## A wanted density of states near the Fermi level among crystals of space group Pmmm that contain nitrogen: work so far

My aim is a crystal among 11 crystals of space group Pmmm that contain nitrogen with a density of states near the Fermi level of 0.41 states/eV per atom, give or take 0.01 states/eV per atom. I run PBE calculations in VASP for one candidate after another. The table below gives the mean nearest-neighbour distance of each candidate, as known from earlier calculations.

```
candidate  mean nearest-neighbour distance (Å)
ZrHfTi2N4                               2.1990
ZrHf3C3N                                2.3110
ZrHfNb2N4                               2.2339
Be3BiN                                  1.9675
Hf2RuSiN4                               2.0747
Zr3TiN4                                 2.2359
AlIn3AsN3                               2.2377
Hf2TiRuN4                               2.1860
Hf4CN3                                  2.2683
Na3Cu3AsN                               2.2444
ZrHf2RuN4                               2.2199
```

I used a trend from earlier results for crystals of space group Pmmm that contain nitrogen. Those with a larger mean nearest-neighbour distance mostly have a lower density of states near the Fermi level. First I calculated Hf4CN3, and the density of states near the Fermi level is 0.29 states/eV per atom. Since the result is too low, I moved to Hf2TiRuN4, whose mean nearest-neighbour distance is smaller at 2.1860 Å. The result is 0.48 states/eV per atom. Drawing a straight line through the two latest results suggests a mean nearest-neighbour distance of roughly 2.2163 Å. The closest remaining crystal is ZrHf2RuN4, at 2.2199 Å, which yields 0.35 states/eV per atom. From a linear estimate over the last two runs, the mean nearest-neighbour distance should be about 2.2043 Å. The closest remaining candidate is ZrHfTi2N4 at 2.1990 Å, which gives 0.41 states/eV per atom. I therefore ended the search here, since this is the crystal I set out to find.